A target ionisation energy among films with (110) faces that contain selenium

The search covers 13 films with (110) faces that contain selenium and looks for an ionisation energy of 5.80 eV, allowing 0.06 eV. Candidates are calculated singly with PBEsol, using VASP 6.6.1.

The following table gives the mean nearest-neighbour distance of the candidates, taken from calculations made earlier.

<table>
<tr><th>candidate</th><th>crystal structure</th><th>film</th><th>mean nearest-neighbour distance (Å)</th></tr>
<tr><td>Pb2SeS(110)</td><td>P4/mmm</td><td>12.0 Å</td><td>2.80</td></tr>
<tr><td>AlAgSe2(110)</td><td>I-42d</td><td>10.4 Å</td><td>2.42</td></tr>
<tr><td>MgCdSe2(110)</td><td>I-42d</td><td>12.7 Å</td><td>2.56</td></tr>
<tr><td>Sn4Pb2Te3Se3(110)</td><td>P2/m</td><td>7.6 Å</td><td>2.83</td></tr>
<tr><td>In2Se3(110)</td><td>Imm2</td><td>11.6 Å</td><td>2.54</td></tr>
<tr><td>Pb3TeSe2(110)</td><td>P2/m</td><td>7.6 Å</td><td>2.87</td></tr>
<tr><td>Sn4PbSe5(110)</td><td>I4/mmm</td><td>6.0 Å</td><td>2.74</td></tr>
<tr><td>BeSe(110)</td><td>zinc blende</td><td>10.9 Å</td><td>2.19</td></tr>
<tr><td>SnSe(110)</td><td>rock salt</td><td>8.4 Å</td><td>2.77</td></tr>
<tr><td>InAgSe2(110)</td><td>I-42d</td><td>6.4 Å</td><td>2.55</td></tr>
<tr><td>Zn2SeS(110)</td><td>–</td><td>8 Å, S at the surface</td><td>2.32</td></tr>
<tr><td>Zn2SeO(110)</td><td>–</td><td>8 Å, O at the surface</td><td>2.09</td></tr>
<tr><td>PbSe(110)</td><td>rock salt</td><td>8.6 Å</td><td>2.85</td></tr>
</table>

Among films with (110) faces that contain selenium, earlier results show that those with a larger mean nearest-neighbour distance mostly have a lower ionisation energy. This guides the choice of the next candidate.

For Sn4Pb2Te3Se3(110), the first crystal calculated, the ionisation energy is 4.86 eV.

With the last result too low, AlAgSe2(110) is chosen next for its smaller mean nearest-neighbour distance of 2.42 Å. Its calculation gives 5.81 eV.

This crystal satisfies the target within the tolerance, which ends the search after two runs.